### Exercise: finding a target minimum optical phonon frequency among crystals with the fluorite structure

In this exercise, the minimum optical phonon frequency of 14 crystals with the fluorite structure is calculated one candidate at a time, using MACE-MPA-0 in MACE 0.3.16, until one comes within 40 cm⁻¹ of 1009 cm⁻¹.

The following table gives the mean nearest-neighbour distance for each candidate, as found in earlier calculations.

```
candidate  mean nearest-neighbour distance (Å)
CoMo2                                     2.47
CoSi2                                     2.33
CeO2                                      2.36
TiH2                                      1.90
VO2                                       2.08
NiCu2                                     2.39
CoCu2                                     2.42
NiSi2                                     2.36
ZrSe2                                     2.85
TiCl2                                     2.69
HgSn2                                     3.07
ScH2                                      2.06
SnO2                                      2.21
PtSn2                                     2.84
```

To guide the choice, we rely on earlier results for crystals with the fluorite structure: where the mean nearest-neighbour distance is larger, the minimum optical phonon frequency is mostly lower.

Our first candidate, CoMo2, gives 142 cm⁻¹. This is too low, so the next candidate should have a smaller mean nearest-neighbour distance: ScH2, with 2.06 Å. It gives 992 cm⁻¹. This is the crystal we were looking for, so the search stops here.